Our question is which of 10 crystals that contain oxygen has a density of 5.620 g/cm³, allowing a tolerance of 0.100 g/cm³. We calculate the density with PBE in CP2K 2026.2, one candidate after another.

To guide the search, we use the mean atomic mass, which is already known for every candidate and is listed in the following table.

| candidate | structure | mean atomic mass (u) |
|---|---|---|
| CaLa2ZrO6 | P2_1/c | 50.5 |
| Y2VGaO7 | Cm | 37.3 |
| CaTaNb2O6 | Amm2 | 50.3 |
| La4Zr3O12 | R-3 | 53.8 |
| Na4WMoO8 | F-43m | 35.7 |
| IrO2 | Pa-3 | 74.7 |
| ZrPbSeO2 | P4mm | 81.9 |
| Li4ReO4 | I4/m | 30.9 |
| ZrSi2GeN4O2 | P1 | 30.8 |
| ScSbO4 | Cmmm | 38.5 |

Earlier results for crystals that contain oxygen show that those with a higher mean atomic mass mostly have a higher density as well, and we can use this to guide our choice.

For ZrSi2GeN4O2, the first candidate, the result is 3.567 g/cm³. Since the result is too low, the next candidate should have a higher mean atomic mass. CaLa2ZrO6, at 50.5 u, gives 5.611 g/cm³. That is close enough to 5.620 g/cm³, which makes this crystal the one we wanted. We needed two runs to find it.